Using PBEsol in CP2K, we search for the biaxial strain in the (001) plane at which the minimum direct gap of HfTi3O8 (C2/m) equals 1.79 eV to within 0.01 eV. Here the choice is limited: a run can be performed at 0, +1.2, +2.4 and +3.6 %, and at no other setting.

At 0 %, the first calculation gives a value of 1.89 eV. The first run was made at one end of the range of settings, and its value came out too high. Only settings on one side of it are left to try, so we turn next to +1.2 %, which gives 1.84 eV.

Fitting a straight line to the last two points, we expect the target at about +2.4 %, so the next run is at +2.4 %, the nearest available setting. It yields 1.81 eV. By a linear estimate from the last two runs, the target should lie at about +3.2 %. The run at +3.6 %, the nearest setting available, gives 1.79 eV. The result therefore lies close enough to the target of 1.79 eV, and we stop after four runs.

All of the runs described above appear in the table below, which keeps them in the order in which they were made.

| strain (%) | minimum direct gap (eV) |
|---|---|
| 0 | 1.89 |
| 1.2 | 1.84 |
| 2.4 | 1.81 |
| 3.6 | 1.79 |